Finding the share of Sc replaced by Lu that gives ScAuSn (half-Heusler) a target density

The task is to find the share of Sc replaced by Lu at which ScAuSn (half-Heusler) has a density of 10.95 g/cm³, to within 0.10 g/cm³. The calculations use PET-OMAD-S in UPET. Keep in mind that runs are possible only at 0, 25, 50, 75 and 100 %.

The starting run at 25 % comes out at 9.70 g/cm³.

That is too low, and from a single run we cannot tell which way to go. A second run at 50 % gives 10.31 g/cm³.

Drawing a straight line through the last two points, we expect the target at about 76 %. At 75 %, the nearest setting we can use, the result is 10.90 g/cm³.

This is close enough to 10.95 g/cm³, so the search is complete after three runs.